Calculations with SevenNet-l3i5 in SevenNet were run one candidate at a time to find which of 13 crystals that contain zinc gives a bulk modulus of 129.9 GPa within 4.0 GPa.

Earlier calculations had given the following values of volume per atom for the candidates.

```
candidate     structure  volume per atom (Å³)
Zn4HgTe2Se3         R3m                27.270
ZnCdSnO4           Imma                13.287
MgZnO2           Pmc2_1                12.336
MgZnHg2Se4        I-42m                28.084
Zn3GaNi3Sb         Amm2                14.095
MgSc2ZnAl2O8       Imm2                10.996
MgZn3Cu2O6           R3                12.201
ZnIn2GeO6           R-3                11.639
ZnCdO2            P-4m2                14.596
Zn7Se5S2            R3m                22.654
Mg4Zn3O7           R-3m                 9.883
Mg5Zn2O7           Immm                 9.811
Na2ZnTe2         P2_1/c                30.663
```

Earlier results for crystals that contain zinc showed that those with a larger volume per atom mostly had a lower bulk modulus. This trend was used to choose the next candidate.

Run one was done for Mg4Zn3O7 and gave 154.9 GPa. Too high. The next candidate, Zn3GaNi3Sb, had a larger volume per atom (14.095 Å³) and gave 122.9 GPa. A linear estimate from the last two results placed the target near a volume per atom of 13.174 Å³. The closest remaining candidate, ZnCdSnO4 at 13.287 Å³, returned 132.4 GPa. The result met the target of 129.9 GPa within the tolerance, so this was the crystal being sought.